## Density of FeNi (P4mm) as a function of biaxial strain in the (001) plane

The question addressed here is which biaxial strain in the (001) plane gives FeNi (P4mm) a density of 8.499 g/cm³, with a tolerance of 0.006 g/cm³. The answer is obtained from PBE calculations in VASP. The set of admissible settings is restricted to -1.5, -1, -0.5 and 0 %.

The first run, at 0 %, gives 8.411 g/cm³. With the value too low, the relation that stretching a crystal usually lowers its density determines the side on which to continue. The run at -1 % returns 8.495 g/cm³. This is sufficiently close to 8.499 g/cm³, and the search concludes at this point.